# Finding the strain along [1-100] under uniaxial stress that gives HfSiC2 (P3m1) the wanted volume per atom

The goal is a volume per atom of 13.246 Å³, within 0.007 Å³, for HfSiC2 (P3m1). The setting to adjust is the strain along [1-100] under uniaxial stress, and each run uses PBE in GPAW. The settings that can be run are -2.4, -1.6, -0.8 and 0 %, and nothing in between.

A first calculation at 0 % yields 13.386 Å³. So far the result is too high, and it is known that stretching a crystal usually gives it more volume. The search therefore continues with −0.8 % and obtains 13.340 Å³. A straight line through the last two runs reaches the target at about −2.43 %. The nearest available setting is −2.4 %, which gives 13.246 Å³. Since this is within the tolerance, no further runs are needed. In total the search took three runs.

The table below lists every run described above, in the order in which they were made.

```
strain (%)  volume per atom (Å³)
0                         13.386
−0.8                      13.340
−2.4                      13.246
```